For LaGaO3 (R-3c), the biaxial strain in the (0001) plane was sought at which the minimum direct gap equals 4.74 eV to within 0.04 eV, using VASP 6.6.1 with r2SCAN. These calculations start from structures relaxed with a different method, PBEsol. Only the settings -1.5, -0.75, 0, +0.75 and +1.5 % can be used for the runs.

The search was started at −0.75 %, where a value of 4.81 eV was obtained.
Being above the target, this value calls for a second run to show which way to go. At +0.75 %, 4.44 eV was obtained.
With the target between the values at −0.75 % and +0.75 %, an intermediate setting of 0 % was chosen. This yielded 4.63 eV.
Neither −0.75 % nor 0 % gives a result within the tolerance of the target, although 4.74 eV lies between the two. No further settings are available between them. The best result is 4.81 eV, obtained with −0.75 %, and the target corresponds to about −0.46 % on a straight line between the two results.